Searching among sheets that contain iodine for a given ionisation energy

Here we search 11 sheets that contain iodine for an ionisation energy of 5.0 eV, allowing 0.1 eV either way. Every calculation is a PBE+D3(BJ) run in VASP, made for one candidate before moving on. Earlier calculations have provided the band gap for every candidate. These are collected in the following table.

```
candidate          form  band gap (eV)
CuAgI2         2 layers          1.465
NaGeI3         2 layers          2.609
InTeI          2 layers          1.156
SbAsI6     single layer          2.048
MgI2           4 layers          3.570
CrI2       single layer          0.180
LiIO4          4 layers          1.768
Li4I2O     single layer          4.500
LaIO       single layer          3.402
CdGeI4         3 layers          1.860
HfIN           3 layers          0.940
```

We are guided by earlier results for sheets that contain iodine: within this group, a larger band gap mostly goes with a higher ionisation energy.

1. The first candidate is LiIO4, whose ionisation energy comes out at 8.4 eV.
2. The result is above the target. The next candidate should have a smaller band gap, and CrI2, at 0.180 eV, gives 4.4 eV.
3. Since the value is too low, we choose HfIN, with a larger band gap of 0.940 eV, and obtain 5.0 eV.

That matches the target of 5.0 eV, so this crystal is the one sought.